Among 10 films with (010) faces, a crystal is sought whose ionisation energy is 5.270 eV, to within 0.200 eV. For this purpose the ionisation energy is calculated candidate by candidate with HSEsol using VASP 6.6.1. The geometries had been obtained in advance by relaxation with r2SCAN. The band gap of each candidate is known from earlier calculations and is listed in the table below.

| candidate | crystal structure | film | band gap (eV) |
|---|---|---|---|
| Sc5GaN6(010) | C2/m | 4.7 Å | 0.4 |
| Cd2Hg3Te3Se2(010) | Cm | 9.2 Å | 1.5 |
| Pb5Se2S3(010) | Immm | 12.2 Å | 1.7 |
| Zn5TeSeS3(010) | Imm2 | 3.9 Å | 2.8 |
| ZnHg2Te3(010) | Imm2 | 13.8 Å | 1.2 |
| MgV2O6(010) | C2/m | 6.9 Å | 4.3 |
| HfSnO4(010) | Pnc2 | 9.8 Å | 3.9 |
| ZrTiO4(010) | P2_1/m | 7.7 Å | 5.4 |
| BaAg2SnS4(010) | I222 | 10.7 Å | 2.2 |
| InCuSeS(010) | Cc | 11.9 Å | 1.5 |

Among films with (010) faces, earlier results indicate that the ionisation energy is mostly higher where the band gap is larger. The candidates are selected with this in mind.

The calculation is first performed for HfSnO4(010), yielding an ionisation energy of 8.809 eV. Since the value exceeds the target, a candidate with a smaller band gap is chosen, namely Sc5GaN6(010) (0.4 eV). The calculation yields 3.458 eV. A straight line through the last two points meets the target at a band gap of about 1.6 eV. The candidate nearest to this among those left is Pb5Se2S3(010) (1.7 eV), which gives 4.925 eV. A linear estimate from the last two results puts the target at a band gap of about 2.0 eV. The closest remaining candidate is BaAg2SnS4(010) (2.2 eV), for which 6.084 eV is obtained. It is expected, on the evidence of the completed runs and of the search rule, that the wanted crystal has a band gap between 1.7 eV and 2.2 eV. No untried candidate is found in this interval, so the search ends here. Of the crystals computed, Pb5Se2S3(010) came closest, with 4.925 eV.